Looking through crystals that contain tellurium for a given Fermi velocity

The goal is a Fermi velocity of 3.83 ×10⁵ m/s, within 0.20 ×10⁵ m/s, found among 9 crystals that contain tellurium. The Fermi velocity of each candidate is calculated in turn with optB86b-vdW in VASP 6.6.1. The crystal structures were relaxed beforehand with PBE+D3(BJ). The candidates and their known mean atomic mass are as follows.

| candidate | mean atomic mass (u) |
|---|---|
| VTe2 (CdI2 type) | 102.0 |
| NbTe2 (CdI2 type) | 116.0 |
| NbTeS (R3m) | 84.2 |
| PtTe (rock salt) | 161.3 |
| PtTe (R-3m) | 161.3 |
| PtTe (NiAs type) | 161.3 |
| ZrTeSe (P3m1) | 99.3 |
| HfTeS (P3m1) | 112.7 |
| Cu2TeS (P4mm) | 71.7 |

The choice is guided by earlier results for crystals that contain tellurium. There, crystals with a higher mean atomic mass mostly had a higher Fermi velocity.

Candidate one is VTe2, which gives 3.16 ×10⁵ m/s. That is too low, so next is a crystal with a higher mean atomic mass. This is HfTeS, at 112.7 u, and it gives 3.87 ×10⁵ m/s. This crystal meets the target, and we stop.